### Tuning the film height of MoTeSe (single layer) by means of the biaxial strain in its plane

The aim here is to find the biaxial strain in its plane at which MoTeSe (single layer) has a film height of 3.396 Å, within 0.005 Å, using r2SCAN calculations in VASP. Only the settings 0, +1.2, +2.4 and +4.8 % are available for runs in this workflow.

The first run, at +4.8 %, gives 3.341 Å.

With the first run at the limit of the range giving too low a value, the remaining settings all lie on one side of it. Of these, +2.4 % is taken next. The result is 3.393 Å. This lies within the tolerance, so the search ends.